Problem: at which thickness of a film with (110) faces does the ionisation energy of ZnTe (zinc blende) reach 5.17 eV, within 0.01 eV? Calculations with PBEsol in VASP answer this. Only the following settings are available: 4.3, 8.6, 12.9 and 17.2 Å.

A first calculation at 12.9 Å yields 5.13 eV. That is too low, and one run alone does not show which way to go, so a second run is made at 8.6 Å. It gives 5.17 eV. Since this lies within the tolerance of the target value, no further runs are needed.